# Tuning the biaxial strain in the (001) plane to reach a chosen in-plane stress for TiO2 (P4_2/mnm)

Task: find the biaxial strain in the (001) plane that gave TiO2 (P4_2/mnm) an in-plane stress of -5.359 GPa, to within 0.700 GPa. The calculations were done with Buckingham in LAMMPS. Runs could be carried out only at -1.5, -0.75, +0.75 and +1.5 %, so the search was restricted to these settings.

We began at +1.5 % and obtained 6.430 GPa.
Given a value that was too high, and given that more stretching needs more tensile stress, the search moved to -0.75 %. The calculation returned -3.505 GPa.
A straight line through the last two runs reached the target at about -1.17 %. The nearest available setting was -1.5 %, which gave -7.202 GPa.
No setting met the target. The results for -1.5 % and -0.75 %, two neighbouring settings, bracketed -5.359 GPa, but both lay outside the tolerance. The nearest was -1.5 % at -7.202 GPa, and linear interpolation between them put the target at roughly -1.13 %.